The question is at which biaxial strain in the (001) plane the volume per atom of Ti3NbO8 (C2/m) reaches 11.085 Å³, within 0.020 Å³. Calculations with PBE in VASP 6.6.1 answer it. Calculations are available only at -2.4, -1.2, 0, +1.2 and +2.4 %, so the answer must be chosen from these settings.

The first run, at −1.2 %, gives 10.937 Å³.

The value so far is too low. Since stretching a crystal usually gives it more volume, the next run uses 0 %, which gives 11.046 Å³.

A further step in the same direction, to +1.2 %, gives 11.149 Å³, the last one having fallen short of the target.

No available setting meets the target. The results for 0 % and +1.2 %, which are neighbouring settings, bracket 11.085 Å³, but neither lies within the tolerance. The closer is 0 %, with 11.046 Å³, and a straight line between the two results reaches 11.085 Å³ at about +0.5 %.